The target is an effective hole mass of 0.19 mₑ, within 0.02 mₑ, among 11 crystals of space group P3m1. Calculations with LDA in GPAW were done for one candidate at a time. Before these calculations, the structures were relaxed using a different method, PBE. The minimum direct gap of each candidate is already known from earlier calculations and is listed in the table below.

```
candidate   minimum direct gap (eV)
AlGa2N3                        2.32
Si5GeC6                        3.04
AlGa5P6                        1.25
AlGa2As2P                      0.63
MgPbTeSe                       1.76
Si5Ge                          1.06
ZnPbTeSe                       1.36
Zn3CdSe2S2                     0.46
YGa5N6                         1.60
Si4GeC5                        3.03
Al3SbAs2                       0.38
```

Previous results indicate that, for crystals of space group P3m1, those with a larger minimum direct gap tend to have a larger effective hole mass as well. I used this to select the candidates.

I began with AlGa5P6, which gives 0.25 mₑ. The value is above the target, so the next candidate has a smaller minimum direct gap. This is Si5Ge (1.06 eV), which gives 0.19 mₑ. The result is within the tolerance of the target, which means this is the crystal being looked for. The search took two runs.